## Effect of pressure on the density of LiNbS2 (P6_3/mmc)

Calculations with PBEsol in VASP 6.6.1 locate the pressure that brings the density of LiNbS2 (P6_3/mmc) to 4.709 g/cm³, within 0.030 g/cm³. Values exist only at 0, 3, 6 and 12 GPa, with no intermediate settings.

The first run, at 12 GPa, gives 4.942 g/cm³.

It is known that pressure raises the density. As the value obtained so far is too high, 6 GPa is chosen next and yields 4.711 g/cm³.

As this lies within the tolerance, no further runs are needed. The search took two runs.